# Which pressure puts the lattice parameter c of Ni3P2O8 (P2_1/c) where we want it

At what pressure does Ni3P2O8 (P2_1/c) reach a lattice parameter c of 9.940 Å, to within 0.010 Å? Calculations with SevenNet-l3i5 in SevenNet 0.13.0 can settle this. Only the following settings are available for the runs: 0, 3, 6 and 9 GPa.

Starting at 0 GPa, the run gives 10.222 Å. The value so far is too high. Since pressure usually shortens the lattice parameters, the next setting to try is 6 GPa, and that gives 10.027 Å. The linear estimate through the last two runs is about 8.7 GPa. Running the nearest setting, 9 GPa, gives 9.941 Å. The result is within the tolerance around the target, which ends the search after three runs.

The table below lists every run from above in the order it was carried out.

| pressure (GPa) | c (Å) |
|---|---|
| 0 | 10.222 |
| 6 | 10.027 |
| 9 | 9.941 |